We search 16 crystals that contain lanthanum for one with a mean nearest-neighbour distance of 2.0884 Å within 0.0400 Å, calculating the mean nearest-neighbour distance with PET-OMat-S in UPET for one candidate at a time. The following table gives the mean atomic mass of each candidate, available before the search.

| candidate | mean atomic mass (u) |
|---|---|
| La3Si2 (P4/mbm) | 94.6 |
| La7Pd3 (P6_3mc) | 129.2 |
| La2MnAlO6 (P4/mmm) | 45.6 |
| LaWAs3 (R-3c) | 109.5 |
| LaTaZn2N4 (I-4m2) | 63.3 |
| LaTiAl2O6 (R32) | 33.7 |
| LaZn5 (P6/mmm) | 77.6 |
| La2MnCoO6 (Fm-3m) | 48.8 |
| SrLaPd4As4 (C2/m) | 95.2 |
| La2NbZnO6 (P4/mmm) | 53.2 |
| LaNdH6 (R-3m) | 36.1 |
| SrLaBi (I4/mmm) | 145.2 |
| LaOs4As12 (Im-3) | 105.8 |
| LaNi2SnPb (I4mm) | 116.4 |
| La2MnCoO6 (R-3) | 48.8 |
| LaAsTe (Pnma) | 113.8 |

Earlier results for crystals that contain lanthanum show that those with a higher mean atomic mass mostly have a larger mean nearest-neighbour distance, and this trend guides the choice among the candidates.

For LaWAs3, the first candidate, we obtain a mean nearest-neighbour distance of 2.6334 Å. Since the result is too high, the next candidate has a lower mean atomic mass. For LaTaZn2N4 (63.3 u), we obtain 2.1783 Å. The last two results place the target at a mean atomic mass of about 54.2 u on a straight line. Nearest among the remaining crystals is La2NbZnO6 (53.2 u), which gave 2.1463 Å. The straight line through the last two results meets the target at a mean atomic mass of about 34.9 u, so LaTiAl2O6, with 33.7 u, comes next. It gives 1.9702 Å. A linear estimate from the last two points suggests a mean atomic mass near 46.8 u. The closest remaining candidate is La2MnAlO6, at 45.6 u, giving 2.0705 Å. This crystal is the one sought, and the search ends.